### Tuning the mean nearest-neighbour distance of CdAs2 (I4_122) by share of As replaced by P

Goal: the share of As replaced by P at which the mean nearest-neighbour distance of CdAs2 (I4_122) reaches 2.52 Å, within 0.01 Å. Calculations use LDA in CP2K. The choice is limited to 0, 25, 50, 75 and 100 %. Runs at other settings are not possible.

The search starts at 75 %, which gives 2.34 Å. This is too low. One run does not show which way to go, so a second run is made at 100 %. It gives 2.33 Å. That step went the wrong way. Turning back to 50 % gives 2.41 Å.

Not far enough yet. Going on to 25 % gives 2.42 Å. The change was in the right direction. A further step to 0 % gives 2.52 Å. The value is within the tolerance. The target was 2.52 Å. Runs made: five runs.